# Finding the strain along [11-20] under uniaxial stress at which Rh (hcp) reaches a target mean nearest-neighbour distance

At what strain along [11-20] under uniaxial stress does Rh (hcp) reach a mean nearest-neighbour distance of 2.695 Å, within 0.001 Å? Calculations with PBE in VASP can answer that, as follows. The set of settings is fixed at 0, +0.8, +1.6 and +2.4 %, and runs outside that set are not possible.

A first run at 0 % comes out at 2.698 Å. At an end of the range, the first value was too high. There is nothing further out to try, so the search steps inward to +1.6 %, where the value is 2.692 Å. The linear estimate from the last two runs is about +0.80 %. The nearest setting I can use is +0.8 %, and it gives 2.695 Å. That falls within the tolerance around the target, which ends the search.